The question addressed here is which of 10 crystals of space group I-42m that contain oxygen reaches a band gap of 5.375 eV, with a tolerance of 0.060 eV. It is answered by calculating the band gap with G0W0@PBE in VASP 6.6.1, candidate by candidate. Relaxation of the crystal structures had been carried out beforehand with PBEsol.

For all candidates, the mean atomic mass is available in advance, as shown below.

| candidate | mean atomic mass (u) |
|---|---|
| SrZrAl2O6 | 32.9 |
| Na3VO4 | 23.0 |
| CaLi2SiO4 | 18.3 |
| Rb2KNbO8 | 35.9 |
| K3TaO8 | 35.5 |
| Zr2HfTiO8 | 44.7 |
| Rb2KTaO8 | 43.2 |
| ZnBe3O4 | 19.6 |
| Hf3TiO8 | 59.3 |
| Zr2HfSiO8 | 43.1 |

Among crystals of space group I-42m that contain oxygen, earlier results indicate that a higher mean atomic mass mostly goes with a smaller band gap. The choice of candidates follows this trend.

The first candidate is K3TaO8, whose band gap comes out as 6.263 eV. That is too high, so the next candidate has a higher mean atomic mass: Zr2HfTiO8, at 44.7 u. It gives 5.347 eV. This lies within the tolerance around the target of 5.375 eV, so this crystal is the one sought. The search required two runs.